For GaSe (P6_3mc), the maximum zone-centre phonon frequency without LO shift is to be brought to 300.6 cm⁻¹ within 0.9 cm⁻¹ by choosing the biaxial strain in the (0001) plane. Runs use r2SCAN+D3(BJ)-ATM in the unnamed code. Runs are possible only at -2.4, -1.2, 0, +1.2 and +2.4 %.

The first run, at 0 %, gives 309.7 cm⁻¹. Too high. The direction is not yet known, so a second run is made at +1.2 %. It gives 305.1 cm⁻¹. The last two runs, joined by a straight line, point to about +2.4 %. The run is made at +2.4 %, the nearest setting, and gives 300.4 cm⁻¹. That is within the tolerance, so the search ends here.

All runs described above, in the order they were made:

```
strain (%)  max. phonon at Γ, no LO shift (cm⁻¹)
0                                          309.7
1.2                                        305.1
2.4                                        300.4
```